At what pressure does Zn3HgS4 (Pm) reach a band gap of 1.541 eV, within 0.010 eV? I addressed this with a series of PBE+D3 calculations in SIESTA. Calculations can be carried out only at the following settings: 0, 1.5, 3, 4.5 and 6 GPa.

The initial calculation at 0 GPa resulted in 1.314 eV. My first run, at an end of the range of settings, fell short of the target. With every remaining setting on one side of it, I continued with 1.5 GPa and obtained 1.373 eV. From a linear estimate through the last two points, the target should lie at roughly 5.8 GPa. I chose 6 GPa as the nearest available setting, which gave 1.545 eV. The result agrees with the target within the tolerance, and the search was complete after three runs.